### Locating a given ionisation energy among films that contain barium

The aim was to find which of 9 films that contain barium had an ionisation energy of 5.500 eV, within 0.100 eV. The ionisation energy was calculated with PBEsol in GPAW 26.7.0 for one candidate at a time.

The table below gives the band gap of every candidate, as known from previous calculations.

```
candidate        crystal structure                     film  band gap (eV)
Ba3BrCl5(10-10)                  –  14 Å, Br at the surface           4.37
CsBaI3(010)                   Pnma                   10.5 Å           3.62
BaNaBi(10-10)                P-62m                   14.8 Å           0.37
Ba2Ca3Cl10(001)                  –  10 Å, Ba at the surface           4.19
Ba2PCl(11-20)                 R-3m                    6.9 Å           0.53
Ba2PbO4(001)                I4/mmm                    6.6 Å           1.62
BaZn2As2(101)                    –  12 Å, As at the surface           0.30
BaSr2O3(10-10)               P-3m1                   12.8 Å           0.60
BaZnSO(100)                   Cmcm                    3.9 Å           2.63
```

Earlier results for films that contain barium showed that those with a larger band gap mostly had a higher ionisation energy, and this guided the choice of candidates. The first calculation, for Ba2PCl(11-20), yielded 2.911 eV. To raise the result, a candidate with a larger band gap was selected, namely CsBaI3(010) (3.62 eV). It gave 5.803 eV. Being too high, the result led to the choice of BaZnSO(100), a crystal with a smaller band gap of 2.63 eV, which yielded 4.842 eV. After three runs, the search was closed without a result. The rule that guided it, applied to the values already obtained, called for a band gap between 2.63 eV and 3.62 eV. No candidate that remained untried fell within these bounds, and the nearest value found was 5.803 eV, for CsBaI3(010).